Matching a wanted density of states near the Fermi level within films that contain tantalum

Which of 9 films that contain tantalum has a density of states near the Fermi level of 1.127 states/eV per atom, within 0.030 states/eV per atom? We calculate the density of states near the Fermi level one candidate at a time with PBEsol in CP2K 2026.2.

Earlier calculations provide the mean nearest-neighbour distance for every candidate, as summarised below.

| candidate | crystal structure | film | mean nearest-neighbour distance (Å) |
|---|---|---|---|
| TaNi2(001) | I4/mmm | 11.7 Å | 2.5477 |
| TaVRu2(110) | P4/mmm | 4.1 Å | 2.5217 |
| Ta2NbN3(11-20) | – | 9 Å, Nb at the surface | 2.1480 |
| Ta2WN3(11-20) | – | 9 Å, W at the surface | 2.1280 |
| TiTaSi(001) | – | 7 Å, Ta at the surface | 2.5816 |
| Ta2NbC3(001) | Immm | 19.0 Å | 2.1815 |
| Ta2VN3(11-20) | – | 9 Å, V at the surface | 2.1001 |
| TaN(11-20) | WC type | 8.8 Å | 2.1406 |
| TaW(010) | Cmme | 6.9 Å | 2.7239 |

Earlier results for films that contain tantalum show that those with a larger mean nearest-neighbour distance mostly have a higher density of states near the Fermi level, and this guided the choice of candidates.

The search starts with Ta2WN3(11-20), for which the density of states near the Fermi level is 0.442 states/eV per atom. With the result too low, the search moves to TiTaSi(001), whose mean nearest-neighbour distance of 2.5816 Å is larger, and obtains 1.124 states/eV per atom. Since this result lies within the tolerance, the crystal is the one sought, and no further candidates were needed.